The search concerns Si (diamond) and asks which biaxial strain in the plane normal to [110] brings its pressure to -1.6 GPa, within 0.2 GPa. The answer is obtained from PBEsol calculations in the unnamed code. Calculations are available only at -0.19, +1.25, +2.5 and +3.35 %.

Initially, a run is made at +3.35 %. It returns -4.3 GPa. Because stretching a crystal lowers the pressure in it, a value that is too low points to +2.5 % as the next setting. This run gives -3.3 GPa. A straight line through the two most recent results suggests the target near +1.06 %. The closest available setting is at +1.25 %, and there the value is -1.7 GPa. This satisfies the tolerance. The search therefore ends, having required three runs in total.